**Strain along [001] under uniaxial stress and the mean nearest-neighbour distance of TaNb2N3 (P2_1/m)**

PBEsol calculations in VASP 6.6.1 locate the strain along [001] under uniaxial stress that gives TaNb2N3 (P2_1/m) a mean nearest-neighbour distance of 2.180 Å, within 0.001 Å. We can run calculations only at -2, -1, 0, +1 and +2 %.

At 0 %, the first run yields 2.176 Å.

The current result is too low, and stretching a crystal usually moves its atoms apart. The search therefore tries +1 % next and obtains 2.178 Å.

A straight line through the last two runs reaches the target at about +2.0 %. The nearest available setting is +2 %, which gives 2.180 Å.

This lies within the tolerance around the target of 2.180 Å, so the search stops after three runs.